# Screening of crystals of space group R-3 for a chosen formation energy

I searched 15 crystals of space group R-3 for a formation energy of -2.54 eV/atom within 0.10 eV/atom. The formation energy of each candidate was computed individually with r2SCAN in the unnamed plane-wave code.

Earlier calculations provide the following values of the mean nearest-neighbour distance for the candidates.

```
candidate,mean nearest-neighbour distance (Å)
Th3Au4,3.0192
TaNb6N7,2.1414
LiNbO3,1.9356
NaBiO3,2.1454
La2AlInO6,2.0347
MgTiSe3,2.5680
Ba2SrRuO6,2.1291
HfZnO3,2.0322
Y2ZnNiO6,1.9555
ZrCoO3,2.0410
CaTiO3,1.9599
CuAg5Sn6,2.7373
LiTaO3,1.9537
MoSnH2O6,1.5507
Li2NbSbO6,1.9677
```

In earlier results for crystals of space group R-3, those with a larger mean nearest-neighbour distance mostly had a higher formation energy. I relied on this when choosing the next candidate.

1. A first calculation for MgTiSe3 gave -1.28 eV/atom.
2. To bring the value down, I chose Ba2SrRuO6, whose mean nearest-neighbour distance is smaller at 2.1291 Å. Its result was -2.35 eV/atom.
3. I estimated the required mean nearest-neighbour distance at about 2.0512 Å with a straight line through the last two points. ZrCoO3, at 2.0410 Å, was the closest match left and gave -2.58 eV/atom.

This crystal is the one that was sought, and the search ended after three runs.